# Volume per atom of GaInCu2Se4 (I-4) as a function of strain along [001] under uniaxial stress

At which strain along [001] under uniaxial stress does the volume per atom of GaInCu2Se4 (I-4) equal 22.811 Å³, within 0.010 Å³? The question is answered by PBEsol calculations in VASP 6.6.1. The admissible settings for a run are limited to 0, +1.5, +3 and +4.5 %.

A first calculation at +4.5 % gives a value of 23.034 Å³. At this stage the result was too high. It is known that stretching a crystal usually gives it more volume. Accordingly, the search moved to +1.5 %, where the calculated value was 22.883 Å³.

Drawing a straight line through the two latest results gives about +0.1 % for the target. The run is made at 0 %, the nearest available setting, and yields 22.811 Å³. This satisfies the tolerance. In total the search comprised three runs.